# Using the pressure to reach a target change in volume per atom for Pd2Ge (P6_3/mmc)

The task: find the pressure at which Pd2Ge (P6_3/mmc) has a change in volume per atom of −1.4 %, give or take 0.2 %. Calculations with PBEsol, run in Quantum ESPRESSO 7.5, will answer it. Before you choose, check which settings are available. The calculations exist only for 2.5, 5, 7.5 and 10 GPa.

The first calculation, at 5 GPa, gives −2.6 %. The value is too low. To learn which way to move, we need a second point, so we run at 7.5 GPa and get −3.7 %.

From the last two runs, a linear estimate puts the target at roughly 2.3 GPa. We take 2.5 GPa, the nearest available setting, and obtain −1.4 %. That is within the tolerance of the target, so the search is finished.